Here the search runs over 8 crystals of space group Im-3m that contain magnesium, seeking a shear modulus of 5 GPa within 1 GPa. We compute one candidate at a time, with PET-MAD-S 1.6 in UPET. The formation energy of each candidate is known from earlier calculations and is listed below.

```
candidate  formation energy (eV/atom)
La4Mg3Zn                        -0.15
MgSc3Ag4                        -0.22
Li7Mg                           -0.01
Li3Mg5                          -0.04
Mg4AgAu3                        -0.52
La4MgZn3                        -0.24
Mg4Ag3Au                        -0.33
LiMg7                           -0.01
```

In earlier results for crystals of space group Im-3m that contain magnesium, candidates with a higher formation energy have mostly had a lower shear modulus, which points the search in a useful direction.

1. The first candidate is La4Mg3Zn, with a shear modulus of 15 GPa.
2. To bring the value down, we pick Li7Mg, whose formation energy of -0.01 eV/atom is higher. This yields 5 GPa.

This is the crystal we were looking for, and the search ends here.